### Finding a crystal of the desired volume per atom among crystals of space group Pm-3m

The search covered 11 crystals of space group Pm-3m, and the aim was a volume per atom of 32.2 Å³, within 0.7 Å³. The volume per atom was obtained for each candidate in turn with PBE+D3(BJ) in CP2K. Before the search, the mean atomic mass of every candidate was available. These values are listed in the table that follows.

```
candidate  mean atomic mass (u)
Sb                        121.8
Zn3SbN                     66.4
Ca3SbN                     51.2
Se                         79.0
Ba3PbO                    127.0
Ba3AsN                    100.2
Si                         28.1
La4BiSb3                  141.2
Sr3SbN                     79.7
K3AuO                      66.1
NaAg3Cl4                   61.1
```

Earlier results for crystals of space group Pm-3m had shown that those with a higher mean atomic mass mostly had a larger volume per atom, and this guided the choice.

The first candidate was Ca3SbN, whose volume per atom came out at 22.4 Å³.

The value lay below the target. The next candidate therefore had a higher mean atomic mass: Ba3AsN, with 100.2 u, which gave 32.4 Å³.

This crystal was therefore the one sought, and the search ended after two runs.